### Candidate search for a specified elastic constant C11 among crystals that contain lead

Among 11 crystals that contain lead, a crystal with an elastic constant C11 of 244.86 GPa, within 9.00 GPa, was sought. Candidates were calculated one after another using PBE in the unnamed code. For each candidate, formation energy was available from earlier calculations and is shown here.

| candidate | structure | formation energy (eV/atom) |
|---|---|---|
| HgPbTeSe | R3m | -0.2498 |
| Ba2TiPbO6 | P4/mmm | -2.3408 |
| CaSn2PbO6 | P4/mmm | -1.6821 |
| Si2SnPb5 | P3m1 | 0.3240 |
| Si2PbN4 | I-42d | -0.2075 |
| BaNb2PbO6 | P4/mmm | -2.4081 |
| HfTiPb2O6 | P4/mmm | -2.3596 |
| SnPbTeS | R3m | -0.3954 |
| Ti2SnPb3O9 | P4mm | -1.9880 |
| HfPbO3 | P4/mbm | -2.4912 |
| Hg2PbSe2S | P-3m1 | -0.1835 |

Earlier results for crystals that contain lead showed that those with a higher formation energy mostly had a lower elastic constant C11. This guided the choice of candidates.

The first calculation, for Ba2TiPbO6, gave 230.61 GPa. Since the last result fell short of the target, HfPbO3 was tried next, as its formation energy of -2.4912 eV/atom was lower. It gave 241.09 GPa. Its result lay close enough to the target of 244.86 GPa, so this was the crystal that was looked for.